A search was made for the biaxial strain in the (001) plane at which the volume per atom of Fe2Ni5Cu (Pmmm) equals 11.44 Å³ to within 0.01 Å³, using MACE-MPA-0 as implemented in MACE. Only the settings -0.5, 0, +0.5 and +1 % can be examined, as the runs are restricted to these values.

Starting at 0 %, the calculation gives 11.35 Å³. It is known that stretching a crystal usually gives it more volume. As the result so far was too low, the search continued with +0.5 %, yielding 11.39 Å³. According to a linear estimate from the last two runs, the target lies near +1.12 %. At +1 %, the nearest setting available, the calculation yields 11.44 Å³. That result falls within the tolerance, which brought the search to an end.

The runs described above are listed in the following table in the order in which they were carried out.

```
strain (%)	volume per atom (Å³)
0	11.35
0.5	11.39
1	11.44
```